For LaN (rock salt), the mean nearest-neighbour distance should come to 2.602 Å, within 0.003 Å, and the task is to find the pressure that does this. Calculations are made with LDA in CP2K. For reference, the settings that can be run are 0, 3, 6 and 9 GPa. Values in between cannot be computed directly.

First run: at 9 GPa, the value is 2.569 Å. So far the result is too low. It is known that pressure usually brings the atoms closer together. That points to 6 GPa as the next setting, and it gives 2.584 Å. From the last two runs, a linear estimate gives 2.4 GPa. The closest setting available is 3 GPa, and it gives 2.602 Å. This meets the target of 2.602 Å within the tolerance, which ends the search.